**Locating a wanted elastic constant C11 among crystals of three elements**

The task is to find, among 13 crystals of three elements, the one with an elastic constant C11 of 161 GPa within 10 GPa. Calculations with BEEF-vdW in VASP 6.6.1 treat the candidates one by one.

Each candidate already has a calculated volume per atom from earlier work, listed here:

| candidate | structure | volume per atom (Å³) |
|---|---|---|
| FeCo2Pb | Heusler | 14.54 |
| ScAuO2 | R-3m | 14.40 |
| AlCuTe2 | I-42d | 28.69 |
| InFeCo2 | Heusler | 13.51 |
| YGaO3 | cubic perovskite | 11.35 |
| CuInS2 | P-4m2 | 22.31 |
| Sr2SiO4 | I4/mmm | 12.47 |
| TlAgS2 | I-42d | 27.30 |
| Fe2CoSn | F-43m | 13.55 |
| CuPd2Ge | Heusler | 14.67 |
| Y2Sc2O | P4/mmm | 21.89 |
| ScAuTe2 | R-3m | 33.97 |
| Hf3CdN4 | Pm-3m | 12.15 |

Among crystals of three elements, a larger volume per atom mostly goes with a lower elastic constant C11, according to earlier results. The search uses this to choose candidates. The first result, for InFeCo2, is 198 GPa. Too high. A candidate with a larger volume per atom follows, namely CuPd2Ge at 14.67 Å³, and yields 133 GPa. Since the value lies below the target, the search picks ScAuO2, whose volume per atom of 14.40 Å³ is smaller. It gives 191 GPa. That is too high, so the next candidate has a larger volume per atom: FeCo2Pb, with a volume per atom of 14.54 Å³. It gives 163 GPa. This crystal is the one the search looks for, so the search stops here.